The target is a density of 5.672 g/cm³ for Zn4Si2GeSnN8 (P1), within 0.010 g/cm³. We calculate with PBE in VASP 6.6.1 to locate the biaxial strain in the (001) plane that gives it. Runs are available at -3, -2, -1 and 0 % and at no other setting.

We start at 0 % and obtain 5.537 g/cm³. It is known that stretching a crystal usually lowers its density. As the present result is too low, the search continues with -2 % and finds 5.678 g/cm³. That meets the target of 5.672 g/cm³ within the tolerance, and the search stops after two runs.